Among 9 films that contain copper, one is sought whose band gap equals 2.37 eV to within 0.09 eV. Candidates are calculated one by one with r2SCAN in VASP 6.6.1.

The table lists the mean nearest-neighbour distance of each candidate, taken from earlier calculations.

```
candidate        crystal structure    film  mean nearest-neighbour distance (Å)
CuAg(11-20)                   R-3m   9.6 Å                                2.605
Na2CuF4(010)                P2_1/c   4.6 Å                                1.984
Al6CuRu2(100)                 C2/m  12.5 Å                                2.562
GaCuSe2(110)                 I-42d   3.9 Å                                2.340
Cu3AuSn4(10-10)              P-3m1   3.6 Å                                2.586
CuBiSeO(100)                P4/nmm   7.8 Å                                2.266
NaCuSe(100)                 P4/nmm   6.0 Å                                2.546
CuIr(11-20)                   R-3m   8.0 Å                                2.555
Cu2GeSe3(100)                 Imm2   4.0 Å                                2.318
```

The choice is guided by earlier results for films that contain copper. In these, a larger mean nearest-neighbour distance mostly accompanies a smaller band gap. Starting with Al6CuRu2(100), the result is 0.00 eV. To raise the value, a candidate with a smaller mean nearest-neighbour distance is taken: Na2CuF4(010), at 1.984 Å. The result is 2.37 eV. The target was 2.37 eV. This crystal meets it within the tolerance, so the search stops here.